**Selection of a crystal with a given band gap from crystals that contain phosphorus**

This page records a search among 9 crystals that contain phosphorus for a band gap of 0.838 eV, within 0.050 eV. Each candidate is calculated in turn with LDA in ABINIT 10.8.3. Prior to these calculations, the structures were relaxed with PBE.

The candidates are listed with their known mean atomic mass.

```
candidate       structure  mean atomic mass (u)
AlIn2P3              P3m1                  58.3
AlBP2                 R3m                  24.9
AlGa3P4             P-43m                  45.0
AlP           zinc blende                  29.0
Al5As2P3            I-4m2                  37.8
GaBP2                 R3m                  35.6
Ca2SbPO6            Fm-3m                  32.9
Al2In2SbAs2P         Pmm2                  73.3
AlIn2P3             P-3m1                  58.3
```

For crystals that contain phosphorus, earlier results indicate that the band gap is mostly smaller when the mean atomic mass is higher. This trend was applied when selecting candidates.

1. Ca2SbPO6 is calculated first, and its band gap comes out as 2.033 eV.
2. The value lies above the target, and a candidate with a higher mean atomic mass is taken: AlIn2P3 (P3m1) (58.3 u), which gives 0.847 eV.

With this, the sought crystal is found, and no further candidates were calculated.